Finding a crystal with a given density among crystals with the half-Heusler structure

The search covers 11 crystals with the half-Heusler structure, with the goal of a density of 8.031 g/cm³ within 0.200 g/cm³. One candidate at a time is calculated with LDA, run in Quantum ESPRESSO.

The mean atomic mass of each candidate is known beforehand and appears in the table below.

| candidate | mean atomic mass (u) |
|---|---|
| LiMgSb | 51.00 |
| NbPtSi | 105.36 |
| HfNiSn | 118.63 |
| TiNiSn | 75.09 |
| MgNiSb | 68.25 |
| ZrPdGe | 90.09 |
| TiNiGe | 59.73 |
| NbCoSn | 90.18 |
| HfPtGe | 148.73 |
| ScAuSn | 120.21 |
| TiNiSi | 44.88 |

Previous work on crystals with the half-Heusler structure indicates that a higher mean atomic mass usually accompanies a higher density. This relation helps decide which candidate to try next. Starting with TiNiSn, we obtain 7.626 g/cm³. The value is below the target. The next candidate therefore has a higher mean atomic mass: NbCoSn, at 90.18 u, gives 8.997 g/cm³. A straight line through the last two results puts the target at a mean atomic mass of about 79.55 u. Of the candidates left, ZrPdGe (90.09 u) comes nearest, and it gave 8.124 g/cm³. The result falls within the tolerance, so this crystal is the one sought, found after three runs.